Here it is shown how one of 15 crystals of space group R3m can be found with a Young's modulus within 10.00 GPa of 107.15 GPa. Each calculation is made with PET-MAD-S 1.6 in UPET 0.3.1 and covers a single candidate. The volume per atom of each candidate is known from earlier calculations and is listed in the following table.

```json
[
  {"candidate": "Ga4InAsP4", "volume per atom (Å³)": 21.8},
  {"candidate": "Si9Ge5", "volume per atom (Å³)": 21.0},
  {"candidate": "Ga3InSb2P2", "volume per atom (Å³)": 25.9},
  {"candidate": "TiVC", "volume per atom (Å³)": 12.0},
  {"candidate": "MgHgS2", "volume per atom (Å³)": 24.4},
  {"candidate": "NaBiTeSe", "volume per atom (Å³)": 30.0},
  {"candidate": "Zn5TeS4", "volume per atom (Å³)": 21.2},
  {"candidate": "CdSiAs2", "volume per atom (Å³)": 25.0},
  {"candidate": "CdZnS2", "volume per atom (Å³)": 22.4},
  {"candidate": "In7Sb6As", "volume per atom (Å³)": 34.0},
  {"candidate": "NaLiBrCl", "volume per atom (Å³)": 21.3},
  {"candidate": "Ge2SnN4", "volume per atom (Å³)": 11.0},
  {"candidate": "Si4SnC5", "volume per atom (Å³)": 11.5},
  {"candidate": "Al7As5P2", "volume per atom (Å³)": 22.2},
  {"candidate": "GaTlAsP", "volume per atom (Å³)": 25.2}
]
```

From earlier results it is known that, for crystals of space group R3m, the Young's modulus is mostly lower when the volume per atom is larger. This rule, which is limited to crystals of space group R3m, is followed here.

The first candidate is CdSiAs2, for which a Young's modulus of 60.58 GPa is obtained.

A smaller volume per atom should bring the value up, so Ga4InAsP4 is chosen, with 21.8 Å³. Its result is 106.49 GPa.

Since the result is close enough to the target, 107.15 GPa, this crystal is taken as the answer.